Candidates are taken from 13 crystals with the rutile structure and calculated one by one with VASP at the PBE level, until one has a volume per atom within 0.8 Å³ of 23.6 Å³.

Each candidate is listed with its known mean atomic mass.

```
candidate	mean atomic mass (u)
As2Se	76
ScCd2	90
Al2P	28
BeH2	4
Ni2C	43
CdF2	50
MgH2	9
SiC2	17
ZnGe2	70
InSe2	91
Mg2O	22
SnC2	48
TiTe2	101
```

Trend used for selection, valid for crystals with the rutile structure: a higher mean atomic mass usually goes with a larger volume per atom, according to earlier results. Candidate 1: MgH2, result 10.2 Å³. This is too low, so a crystal with a higher mean atomic mass is next: ZnGe2, with 70 u. It gives 22.1 Å³. A straight line through the last two results puts the target at a mean atomic mass of about 78 u. Of the candidates left, As2Se comes nearest, at 76 u, and it gives 24.9 Å³. The search ended without a match. Based on the results so far and the rule that guided the search, the wanted crystal should have a mean atomic mass between 70 u and 76 u. None of the untried candidates lies in that range. The closest result was that of As2Se, at 24.9 Å³.